The density of states near the Fermi level of Co (hcp) was calculated with VASP at the PBEsol level for several values of the thickness of a film with (0001) faces, until a value of 0.863 states/eV per atom was reached within 0.002 states/eV per atom. Only the settings 4, 7.9, 11.9 and 15.8 Å could be sampled in the calculations.

The search was started at 7.9 Å, where 0.820 states/eV per atom was found.

The value was too low. To establish the direction of the change, a further run was carried out at 11.9 Å, which gave 0.862 states/eV per atom. With this value, the target is reproduced within the tolerance, and the search was terminated.